Screening crystals that contain scandium by mean nearest-neighbour distance

Which of 11 crystals that contain scandium has a mean nearest-neighbour distance of 2.5832 Å, within 0.0200 Å? We calculate the mean nearest-neighbour distance for one candidate at a time with PET-OMat-S+D3(BJ) in UPET. The candidates and their known mean atomic mass are as follows.

\begin{tabular}{lr}
\hline
candidate & mean atomic mass (u) \\
\hline
LaScO3 (P-6m2) & 46.37 \\
ScAuCl4 (C2/m) & 63.95 \\
Y2Sc3In2N7 (R3m) & 45.74 \\
Sc3Ga2N5 (I4/mmm) & 34.43 \\
YSc6InN8 (C2/m) & 36.59 \\
ScAlGaInO6 (R3) & 35.25 \\
YScInN3 (P3m1) & 48.45 \\
Sc5Ga2N7 (R-3m) & 33.02 \\
Sc5GaN6 (P-6m2) & 31.55 \\
Sc2O3 (P6/mmm) & 27.58 \\
Sc4CdAs4S (R3m) & 62.40 \\
\hline
\end{tabular}

Earlier results on crystals that contain scandium show mean atomic mass and mean nearest-neighbour distance rising together in most cases. So a higher mean atomic mass points to a larger mean nearest-neighbour distance.

Starting with Sc2O3, we obtain 2.1229 Å. Since the value is too low, the next candidate has a higher mean atomic mass. That is Sc4CdAs4S, with 62.40 u. Its result is 2.5705 Å. The target was 2.5832 Å, and this crystal meets it. We stop after two runs.